**Setting the ionisation energy of KAg2AsO4 (I-42m) by thickness of a film with (100) faces**

Objective: find the thickness of a film with (100) faces at which the ionisation energy of KAg2AsO4 (I-42m) reaches 5.124 eV, within 0.004 eV. Method: revPBE+D3(BJ) calculations in CP2K. Before these calculations, all structures had been relaxed with r2SCAN. The set of permitted settings is 5.9, 8.8, 11.8 and 14.7 Å. Runs outside this set are not possible.

The first run, at 8.8 Å, gives 5.198 eV.

Since the result exceeds the target and a single point gives no direction, a probe at 14.7 Å follows. It returns 5.123 eV.

This satisfies the tolerance, so no further runs are needed. Total: two runs.